We sought to identify which of 10 films with (100) faces has an ionisation energy of 7.52 eV, to within 0.09 eV, by calculating the ionisation energy of one candidate at a time with rSCAN in GPAW 26.7.0. Structural relaxation had been performed separately, using PBE, before the properties were calculated.

Values of band gap for each candidate, taken from earlier calculations, are listed below.

\begin{tabular}{lrrr}
\hline
candidate & crystal structure & film & band gap (eV) \\
\hline
Si4Ge(100) & C2/m & 11.3 Å, H-capped & 1.4 \\
AlGa2P3(100) & Cmc2\_1 & 17.5 Å & 1.9 \\
Al2GaAs2P(100) & I-4m2 & 8.0 Å & 1.4 \\
Te5Se(100) & P2 & 17.4 Å & 0.5 \\
LiAgF2(100) & Pmn2\_1 & 7.8 Å & 1.6 \\
AlGa2As3(100) & Imm2 & 10.2 Å & 1.1 \\
GaIn2As2P(100) & I-4m2 & 8.4 Å & 1.2 \\
BaHCl(100) & P4/nmm & 4.4 Å & 4.4 \\
Ga2O3(100) & C2/m & 18.2 Å & 2.6 \\
GeO2(100) & Pbcn & 8.8 Å & 2.1 \\
\hline
\end{tabular}

The selection relied on a trend seen in earlier results for films with (100) faces, in which a larger band gap usually accompanies a higher ionisation energy. The initial candidate was AlGa2As3(100), whose ionisation energy came out at 5.40 eV. To raise the value, a candidate with a larger band gap was selected. Ga2O3(100), with 2.6 eV, gave 7.49 eV. As the value lies within the tolerance, this is the crystal sought, found after two runs.